Choosing the share of As replaced by P that gives InAs (zinc blende) a wanted lattice parameter a

The task is to find the share of As replaced by P that gives InAs (zinc blende) a lattice parameter a of 5.9971 Å. The result may differ from the target by 0.0100 Å. Each run uses PBE in GPAW. Runs can be carried out at 0, 25, 50, 75 and 100 % and at no other settings.

The first setting tried is 25 %. The calculation gives 6.1175 Å.

The result is above the target. A single run gives no direction. So a second run follows at 50 %, and it gives 6.0612 Å.

A straight line through the last two runs reaches the target at about 78 %. The nearest available setting is 75 %. It gives 6.0012 Å.

This is within the tolerance of the target. The search stops here.